We want to find the strain along [100] under uniaxial stress at which CdHg2Te3 (C2) has a volume per atom of 30.169 Å³, give or take 0.010 Å³. To find it, we run PET-OMAD-S in UPET 0.3.1. The set of possible runs is limited to -0.75, 0, +0.75 and +1.5 %.

The first run, at 0 %, gives 30.093 Å³.

The current value is too low. It is known that stretching a crystal usually gives it more volume. Following that, the next setting is +1.5 %, with a result of 30.260 Å³.

If we draw a straight line through the last two runs, it reaches the target at about +0.68 %. The nearest setting we can use is +0.75 %, and that gives 30.174 Å³.

So the result falls within the tolerance, and the search is finished after three runs.